## The share of Ge replaced by P at which SiGe4Sn3 (P-43m) reaches a chosen lattice parameter a

We look for the share of Ge replaced by P that brings the lattice parameter a of SiGe4Sn3 (P-43m) to 5.976 Å, allowing a deviation of 0.004 Å. Each run uses GFN1-xTB in tblite 0.8.0. Runs are possible at 0, 6.25, 12.5 and 25 % and at no other setting.

A first run is made at 6.25 %, and it gives 5.966 Å. This is too low, and a single run does not show which way to go, so a second run is made at 12.5 %. It gives 5.786 Å.

Since the result moved away from the target, the next setting is 0 %, in the opposite direction. It gives 5.976 Å. This meets the target of 5.976 Å within the tolerance, and the search ends.